**A chosen minimum direct gap sought among crystals of space group P2_1/m**

It was to be found which of 10 crystals of space group P2_1/m reaches a minimum direct gap of 4.811 eV, within 0.100 eV. For this, the candidates were calculated one at a time with mBJ, using VASP. Structural relaxation had been carried out beforehand with PBEsol.

The mean atomic mass is already known for every candidate and is listed below:

\begin{tabular}{lr}
\hline
candidate & mean atomic mass (u) \\
\hline
LaAlO3 & 42.8 \\
K2BiPCO7 & 36.8 \\
Mn2SO & 39.5 \\
RbSO2F & 33.7 \\
HfSi2N4 & 41.5 \\
Y2Si2O7 & 31.5 \\
NaHO & 13.3 \\
Ge2SiN4 & 32.8 \\
LaYO3 & 55.2 \\
LaLuO3 & 72.4 \\
\hline
\end{tabular}

Among crystals of space group P2_1/m, earlier results indicate that the minimum direct gap is mostly smaller where the mean atomic mass is higher. This served as a guide in the search. The first calculation was done for Y2Si2O7 and gave a minimum direct gap of 7.292 eV. Too high a result was obtained, and the next candidate, LaYO3, was picked for its higher mean atomic mass of 55.2 u. Its result is 5.007 eV. The result exceeded the target, and LaLuO3, whose mean atomic mass was 72.4 u, was chosen for its higher mean atomic mass. It gave 4.764 eV. The tolerance is met, so this is the crystal that was being looked for.